Sheets that contain aluminium selected by ionisation energy

This section identifies which of 11 sheets that contain aluminium has an ionisation energy of 5.8 eV, within 0.1 eV. The ionisation energy is calculated for one candidate at a time with r2SCAN in VASP 6.6.1. The band gap of every candidate is known from earlier calculations and is given in the following table.

| candidate | band gap (eV) |
|---|---|
| AlGa3In4Se2S6 | 2.38 |
| AlN | 3.47 |
| AlBP2 | 1.91 |
| Al6TeSe5 | 2.34 |
| Al4Se3S | 2.29 |
| Al2In2SeS3 | 2.57 |
| Al6Se5S | 2.29 |
| AlBAs2 | 1.82 |
| AlBN2 | 3.90 |
| AlGa3TeSeS2 | 1.45 |
| AlBSb2 | 0.91 |

Earlier results for sheets that contain aluminium show that those with a larger band gap mostly have a higher ionisation energy. This trend guides the choice of candidates.

1. For the first candidate, AlGa3In4Se2S6, the calculation gives 6.4 eV.
2. Since the result is too high, AlBSb2 is chosen next for its smaller band gap (0.91 eV). Its calculation yields 5.0 eV.
3. A straight line through the last two results places the target at a band gap of about 1.75 eV. Of the remaining candidates, AlBAs2 comes closest (1.82 eV) and gives 5.3 eV.
4. The value lies below the target. The search therefore moves to Al6TeSe5, with a larger band gap of 2.34 eV, and obtains 5.5 eV.

The search ended without a match. The results so far and the rule that guided the search place the wanted crystal at a band gap between 2.34 eV and 2.38 eV, but none of the untried candidates lies in that range. The closest result was that of Al6TeSe5, at 5.5 eV.